Setting the density of Ti2NbSi2Ge (P2/m) by biaxial strain in the (001) plane

This search uses PBEsol in VASP to find out at which biaxial strain in the (001) plane the density of Ti2NbSi2Ge (P2/m) comes to 5.71 g/cm³, within 0.01 g/cm³. The available settings are limited to 0, +1.5, +3 and +4.5 %.

At +3 %, the first result is 5.61 g/cm³. 0 % comes next, because the value is too low and stretching a crystal usually lowers its density. This run gives 5.80 g/cm³. Drawing a straight line through the last two results puts the target near +1.4 %. We run the nearest available setting, +1.5 %, and get 5.71 g/cm³. That is within tolerance of the target, so the search stops here after three runs.